**Identifying a crystal with a prescribed volume per atom among crystals of space group R3m**

The aim is to identify which of 11 crystals of space group R3m has a volume per atom of 31.970 Å³, to within 0.800 Å³. The volume per atom is calculated with optB86b-vdW in VASP, one candidate at a time.

Each candidate is listed below together with its mean atomic mass, which is already known.

\begin{tabular}{lr}
\hline
candidate & mean atomic mass (u) \\
\hline
InAlSb2 & 96 \\
Ge2TeS & 76 \\
ZnSnTe2 & 110 \\
NaTiBrN & 41 \\
BaTiO3 & 47 \\
GaBSbAs & 69 \\
NaCNO & 16 \\
GaInSbAs & 95 \\
In2TeSe & 109 \\
Bi2Se3 & 131 \\
Bi4Te3S3 & 131 \\
\hline
\end{tabular}

As earlier results for crystals of space group R3m show, those with a higher mean atomic mass mostly have a larger volume per atom as well, and this relationship informs the order in which candidates are examined. Starting with GaInSbAs, the calculated volume per atom is 29.347 Å³. To raise the result, a candidate with a higher mean atomic mass is selected, namely In2TeSe (109 u). It yields 32.665 Å³. This crystal is therefore the one that was sought, and the search ends after two runs.